**Search among crystals that contain titanium for a target mean nearest-neighbour distance**

Which of 11 crystals that contain titanium has a mean nearest-neighbour distance of 2.67 Å, within 0.03 Å? Candidates are calculated one at a time with LDA in Quantum ESPRESSO. The mean atomic mass is available for all candidates and appears in the following table.

| candidate | mean atomic mass (u) |
|---|---|
| TiTaNbMo3 (Cmm2) | 101.6 |
| La2Ti3Ag2O10 (I4/mmm) | 46.9 |
| TiNiSi (half-Heusler) | 44.9 |
| HfTiWN3 (P3m1) | 75.4 |
| TiSi3O8 (C2) | 21.7 |
| Ba2HfTiO6 (P4/mmm) | 59.7 |
| Ti3In (Pm-3n) | 64.6 |
| ZrHfTiO6 (P3m1) | 46.0 |
| Ti2In (I4/mmm) | 70.2 |
| TiAlWMo (F-43m) | 88.7 |
| ZrTiO4 (Pmmn) | 33.8 |

We rely on a trend found in earlier results for crystals that contain titanium. A higher mean atomic mass there mostly comes with a larger mean nearest-neighbour distance. This trend informs which candidate to try.

For ZrTiO4, the first candidate, the mean nearest-neighbour distance is 1.98 Å.

Too low a result calls for a higher mean atomic mass. The candidate HfTiWN3, at 75.4 u, gives 2.14 Å.

The result is below the target. A higher mean atomic mass is chosen next: TiTaNbMo3, with 101.6 u, which gives 2.68 Å.

This crystal is the one that was sought. Its value matches the target of 2.67 Å within the tolerance.